Among 10 crystals that contain gallium, one with a minimum direct gap of 0.14 eV, within 0.03 eV, was sought. Each candidate was calculated in turn with PBE in GPAW with local orbitals.

The mean atomic mass of every candidate was already known and is listed below.

| candidate | structure | mean atomic mass (u) |
|---|---|---|
| Zn2GaCuSe4 | I-42m | 72 |
| GaAlAs2 | R3m | 62 |
| GaInS2 | I222 | 62 |
| GaCuS2 | I-42d | 49 |
| GaCuTe2 | I-42d | 97 |
| LiGaS2 | R3m | 35 |
| AlGa2Sb3 | Imm2 | 89 |
| AgGaS2 | I-42d | 60 |
| GaAlSb2 | R3m | 85 |
| Ca2GaCuSe4 | I-42m | 66 |

In earlier results for crystals that contain gallium, those with a higher mean atomic mass mostly had a smaller minimum direct gap, and this trend guided the search.

Ca2GaCuSe4 was taken as the first candidate. Its minimum direct gap was 0.87 eV. Since the value was too high, GaCuTe2 was calculated next, as its mean atomic mass of 97 u was higher. The result was 0.15 eV. This crystal met the target of 0.14 eV and was therefore the one sought.